Here is the question. At which biaxial strain in the (001) plane does the density of CaCu2O3 (Pmmn) reach 4.768 g/cm³, within 0.004 g/cm³? We answer it with HSE06 calculations in the unnamed plane-wave code. Nothing between the listed points is computed. The available settings are -1, -0.5, 0, +0.5 and +1 %.

The search begins at 0 %, which gives 4.813 g/cm³. The value came out too high. What we know is that stretching a crystal usually lowers its density. So +1 % is the sensible next step. It gives 4.768 g/cm³. This is close enough to 4.768 g/cm³. We are done, after two runs.